Calculations with PBEsol in VASP are used to find the pressure at which the lattice parameter a of CoSbS (Pmn2_1) comes to 3.5432 Å, to within 0.0040 Å. Calculations are available only at 0, 2.5, 5 and 7.5 GPa.

Starting at 0 GPa, the calculation gives 3.5801 Å.
Pressure usually shortens the lattice parameters, as is known. As the value so far is too high, the search continues with 2.5 GPa, which produces 3.5559 Å.
The direction of the last step was correct, but its size was not sufficient. A run further on, at 7.5 GPa, yields 3.5133 Å.
The last two results, joined by a straight line, point to about 4.0 GPa. The nearest available setting is used, at 5 GPa, and gives 3.5337 Å.
The results for 2.5 GPa and 5 GPa, two neighbouring settings, enclose the target of 3.5432 Å, and no setting between them is available. Neither result is within the tolerance. The closer one is 5 GPa, with 3.5337 Å, and a straight-line estimate reaches the target at about 3.9 GPa.